**Minimum direct gap across crystals of four elements: searching for a target value**

Out of 9 crystals of four elements, the goal is one with a minimum direct gap of 1.21 eV, within 0.03 eV. Candidates are calculated one after another with PBE+D3(BJ) in GPAW 26.7.0. The crystal structures were relaxed beforehand with PBEsol, not with the method used for these values.

Here are the candidates with their mean atomic mass, which is known beforehand.

```
candidate           mean atomic mass (u)
MgZn2CdO4 (Amm2)                   41.43
Zn6CdHgS8 (P3m1)                   60.11
Al5Ga5C6N2 (P3m1)                  32.42
MgZnHgTe3 (P3m1)                  112.18
K2Na2Cl2O (I4/mmm)                 30.15
Li2SnPbI6 (P4/mmm)                110.12
Mg2Cd2TeSe3 (P3m1)                 79.74
ZnCdSi2O6 (R3)                     33.00
Zn2GaCuS4 (I-42m)                  49.03
```

A rule of thumb from earlier work on crystals of four elements: where the mean atomic mass is higher, the minimum direct gap is mostly smaller. This guides the choice here. For MgZn2CdO4, the first one tried, the minimum direct gap is 0.76 eV. That is too low, so the next candidate should have a lower mean atomic mass: K2Na2Cl2O, with 30.15 u. It gives 1.20 eV. So this crystal is the one, found after two runs.